Which of 12 films that contain rhenium has a surface energy of 0.64 J/m², to within 0.10 J/m²? We calculate the surface energy with PET-MAD-S 1.6 in UPET 0.3.1, one candidate at a time.

The following table collects the mean nearest-neighbour distance of the candidates, as found in earlier calculations.

| candidate | crystal structure | film | mean nearest-neighbour distance (Å) |
|---|---|---|---|
| TaRe2(110) | I4/mmm | 4.5 Å | 2.547 |
| Re2C(10-10) | P6_3/mmc | 5.0 Å | 2.048 |
| TaReSi4(100) | C2/m | 15.8 Å | 2.567 |
| ZrRe2(10-10) | P6_3/mmc | 9.2 Å | 2.688 |
| IrRe3(100) | I4/mmm | 5.8 Å | 2.687 |
| ReTe2(110) | Pa-3 | 9.2 Å | 2.623 |
| ReTeS(001) | F-43m | 5.0 Å | 2.430 |
| ReW2(001) | Fmmm | 6.6 Å | 2.646 |
| CsReN2F2(001) | C2/c | 6.1 Å | 1.997 |
| ReW4(100) | C2/m | 12.9 Å | 2.615 |
| PtReTe2S2(110) | Imm2 | 10.2 Å | 2.417 |
| YRe2(10-10) | P6_3/mmc | 14.1 Å | 2.754 |

For films that contain rhenium, previous results suggest that the surface energy is mostly higher where the mean nearest-neighbour distance is larger. The choice is guided by this. Our first choice is TaReSi4(100). Its surface energy is 1.71 J/m². The result lies above the target. We therefore move to PtReTe2S2(110), with a smaller mean nearest-neighbour distance of 2.417 Å, and obtain 0.47 J/m². Fitting a straight line to the last two results gives a mean nearest-neighbour distance of about 2.438 Å for the target. The best match left is ReTeS(001), with 2.430 Å, and it gives 0.64 J/m². This result is within the tolerance of the target value, so the search stops, having needed three runs.